I look for the share of Ge replaced by Si that gives ZnGeAs2 (Ama2) a formation energy of −0.111 eV/atom, within 0.001 eV/atom. Method: PBEsol, run in GPAW. I have no settings other than 0, 25, 50, 75 and 100 % to work with.

Starting point 0 %. Result: −0.095 eV/atom. Since the first run sat at an extreme setting and gave too high a value, only one direction is left to search. The next run used 50 %. It gave −0.111 eV/atom. This result is within the tolerance, so no further runs are needed.